Among 10 films that contain indium, we look for one with an electron affinity within 0.1 eV of 3.4 eV. Calculations with PBE in VASP 6.6.1 are run for one candidate at a time. The geometry of each crystal was taken from a previous relaxation with r2SCAN.

The band gap of the candidates, from earlier calculations, is as follows.

```
candidate	crystal structure	film	band gap (eV)
InI(001)	Cmcm	7.0 Å	1.903
InAs(110)	zinc blende	12.9 Å	0.567
Cs2NaInCl6(110)	Fm-3m	14.8 Å	2.901
ScAlIn2N4(010)	Cm	8.5 Å	1.155
Ga3In3Sb2As4(010)	Cm	19.2 Å	0.275
InP(11-20)	wurtzite	8.3 Å	1.498
AlIn2As3(100)	I-4m2	10.5 Å	0.813
In3SbAsP(100)	Imm2	4.4 Å	1.004
InN(110)	zinc blende	10.6 Å	0.408
AlGaIn3Sb5(11-20)	R3m	9.0 Å	0.772
```

Among films that contain indium, a larger band gap mostly goes with a smaller electron affinity, according to earlier results. We use this to choose the next candidate. The search starts with In3SbAsP(100), which gives 3.7 eV. Since the value is too high, we choose InI(001), whose band gap is larger, at 1.903 eV. Its result is 3.4 eV. Its value matches the target of 3.4 eV within the tolerance, and the search stops after two runs.